### Pressure needed for a given lattice parameter a in LaCrAsO (P4/nmm)

Which pressure gives LaCrAsO (P4/nmm) a lattice parameter a of 4.0690 Å, to within 0.0030 Å? PET-OMat-S runs in UPET 0.3.1 settle this. Runs are possible only at the following settings: 0, 1.5, 3 and 4.5 GPa.

First run: 4.5 GPa, giving 4.0441 Å. So far the value is too low, and pressure usually shortens the lattice parameters. Hence the next run uses 3 GPa. Result: 4.0675 Å. This matches the target of 4.0690 Å within the tolerance, so the search ends after two runs.